**Screening crystals that contain sulfur for a target minimum direct gap**

This workflow searches 13 crystals that contain sulfur for a minimum direct gap of 2.478 eV, accepting results within 0.070 eV. Each candidate is calculated in turn with r2SCAN in VASP. The table below gives the known mean atomic mass of every candidate.

```json
[
  {"candidate": "TiSn3S8", "structure": "R-3m", "mean atomic mass (u)": 55.0},
  {"candidate": "Ag2HgSiTe3S", "structure": "Cm", "mean atomic mass (u)": 107.4},
  {"candidate": "K5NaS3", "structure": "P-62m", "mean atomic mass (u)": 35.0},
  {"candidate": "Cd5HgSe3S3", "structure": "P3m1", "mean atomic mass (u)": 91.3},
  {"candidate": "BeAg2GeS4", "structure": "I-42m", "mean atomic mass (u)": 53.2},
  {"candidate": "Zn3Pb3Te5S", "structure": "P3m1", "mean atomic mass (u)": 124.0},
  {"candidate": "Zn4Hg2Te4SeS", "structure": "C2", "mean atomic mass (u)": 107.0},
  {"candidate": "K6SeS2", "structure": "I4/mmm", "mean atomic mass (u)": 42.0},
  {"candidate": "Sn2Pb3Se4S", "structure": "R3m", "mean atomic mass (u)": 120.7},
  {"candidate": "Cd3Te2S", "structure": "I-4m2", "mean atomic mass (u)": 104.1},
  {"candidate": "MgCd2S3", "structure": "Cmc2_1", "mean atomic mass (u)": 57.6},
  {"candidate": "Au3PS3", "structure": "R3c", "mean atomic mass (u)": 102.6},
  {"candidate": "Zr4Se7S", "structure": "C2", "mean atomic mass (u)": 79.1}
]
```

The choice of candidate is guided by earlier results for crystals that contain sulfur: in these, the mean atomic mass and minimum direct gap mostly move in opposite directions, so a higher mean atomic mass points to a smaller minimum direct gap. For the first candidate, Cd3Te2S, the result is 1.004 eV. Too low. The next choice is K6SeS2, whose mean atomic mass of 42.0 u is lower, and it yields 2.668 eV. Drawing a straight line through the two most recent results points to a mean atomic mass near 49.1 u. We therefore try BeAg2GeS4 (53.2 u) and obtain 1.123 eV. The search ends here without a match. On the basis of the results so far and the rule guiding the search, the wanted crystal should have a mean atomic mass between 42.0 u and 53.2 u, but none of the candidates not yet calculated falls in that range. The closest result was that of K6SeS2, at 2.668 eV.